### Finding a wanted minimum optical phonon frequency among crystals of the WC type that contain aluminium

Which of 10 crystals of the WC type that contain aluminium has a minimum optical phonon frequency of 168.9 cm⁻¹, to within 2.0 cm⁻¹? We calculate the minimum optical phonon frequency one candidate at a time with PBE in CP2K 2026.2.

Here are the volumes per atom of the candidates, from calculations done before.

```json
[
  {"candidate": "AlW", "volume per atom (Å³)": 15.599},
  {"candidate": "LiAl", "volume per atom (Å³)": 16.300},
  {"candidate": "ZnAl", "volume per atom (Å³)": 16.130},
  {"candidate": "AlCo", "volume per atom (Å³)": 12.304},
  {"candidate": "NbAl", "volume per atom (Å³)": 17.491},
  {"candidate": "AlAg", "volume per atom (Å³)": 16.904},
  {"candidate": "TiAl", "volume per atom (Å³)": 16.718},
  {"candidate": "ZrAl", "volume per atom (Å³)": 20.175},
  {"candidate": "TaAl", "volume per atom (Å³)": 17.236},
  {"candidate": "HfAl", "volume per atom (Å³)": 19.718}
]
```

Earlier work on crystals of the WC type that contain aluminium shows that their minimum optical phonon frequencies mostly fall as their volumes per atom grow, so the volume per atom of a candidate is a fair guide to its minimum optical phonon frequency.

First we calculate ZrAl and obtain 150.5 cm⁻¹. This is too low, so we go to a crystal with a smaller volume per atom: HfAl, whose volume per atom is 19.718 Å³. It gives 150.2 cm⁻¹. This goes against the rule of thumb, since HfAl moved away from the target. The volume per atom is clearly not the only factor, and the search goes on. Since the value is too low, we move to NbAl, which has a smaller volume per atom (17.491 Å³). The result is 167.2 cm⁻¹. So this is the crystal that matches the target of 168.9 cm⁻¹, and the search ends.